**Crystals that contain lead: screening for a target density**

Among 9 crystals that contain lead, a crystal with a density of 7.246 g/cm³ is sought, within a tolerance of 0.100 g/cm³. Each candidate is calculated in turn, with PET-OMat-S in UPET.

The following table gives the known mean atomic mass of each candidate.

```
candidate          mean atomic mass (u)
Ge3PbTe4 (Cm)                    116.94
LiAgPbN2 (P-4m2)                  70.00
CaLaSn5Pb (Pmm2)                 122.47
HgPb4Se5 (I4/mmm)                142.42
NaLi2Pb (Heusler)                 61.02
ZrSnPb2O6 (Amm2)                  72.03
Be3PbSe2S2 (R3m)                  57.04
GePbCl4 (R-3m)                    70.27
ZnSnPb6Te8 (P2/m)                153.01
```

The choice is guided by a trend seen in earlier results for crystals that contain lead: where the mean atomic mass is higher, the density is mostly higher as well.

1. First, Ge3PbTe4 was calculated, giving 6.414 g/cm³.
2. Too low. Following the rule of thumb, HgPb4Se5 was chosen next for its higher mean atomic mass of 142.42 u, and it gave 8.152 g/cm³.
3. The straight line through the two latest results met the target at a mean atomic mass of about 129.14 u, and CaLaSn5Pb, at 122.47 u, was the nearest candidate left. It gave 7.238 g/cm³.

This identifies the crystal in question, and no further candidates were examined.